**NaLaTi2O6 (Pmm2): finding the pressure that gives the wanted density**

We calculate the density of NaLaTi2O6 (Pmm2) with MACE-MPA-0 in MACE at several values of the pressure, and stop when it reaches 4.97 g/cm³ within 0.01 g/cm³. We restrict the search to 0, 2.5, 5, 7.5 and 10 GPa, since the setup allows runs at these settings only.

The first run, at 0 GPa, gives 4.90 g/cm³.

The result so far is too low. Since pressure raises the density, the search moves to 2.5 GPa, which gives 4.97 g/cm³.

This lies within the tolerance, and the search closes after two runs.